### Thickness of a film with (11-20) faces and the mean nearest-neighbour distance of Zr (hcp)

The task is to find the thickness of a film with (11-20) faces that brings the mean nearest-neighbour distance of Zr (hcp) to 3.0713 Å. A deviation of up to 0.0020 Å is accepted. We use MACE-MPA-0 in MACE 0.3.16. Only the settings 4.8, 6.4, 8 and 9.6 Å are available for runs.

A first run at 4.8 Å gives 3.0147 Å. The search started from an extreme setting. That run gave a value that was too low. All remaining settings therefore lie on one side. The next choice was 8 Å, which gave 3.0717 Å. This matches the target within the tolerance, so the search ends after two runs.